## The biaxial strain in the (001) plane needed for a chosen in-plane stress in Ba2NbFeO6 (Amm2)

Target: an in-plane stress of −1.72 GPa for Ba2NbFeO6 (Amm2), with a tolerance of 0.40 GPa. We vary the biaxial strain in the (001) plane and calculate each case with SevenNet-0 in SevenNet. Any run has to use one of -1.6, -0.8, +0.8 and +1.6 %. Settings in between are not available.

We start at +0.8 % and get 1.92 GPa. We are too high at the moment. We know that more stretching needs more tensile stress. That points to −0.8 %, which gives −1.99 GPa. This is close enough to −1.72 GPa, within the tolerance. The search ends after two runs. An interpolation between the runs puts the exact target, −1.72 GPa, near −0.690 %.